Here we search for the shear strain between [001] and [100] that gives MgSiAs2 (I-42d) a band gap of 1.38 eV, with a tolerance of 0.01 eV, by running r2SCAN calculations in the unnamed code. Runs are available at 0, +1.8, +3.6 and +5.4 % and at no other settings.

A first calculation at 0 % yields 1.52 eV. The value from the first run, made at the end of the range, is too high. The remaining settings all lie on one side, so +3.6 % comes next. It yields 1.45 eV. That was a step the right way but too small. Going on to +5.4 % gives 1.38 eV. This is within the tolerance of the target, so the search ends here after three runs.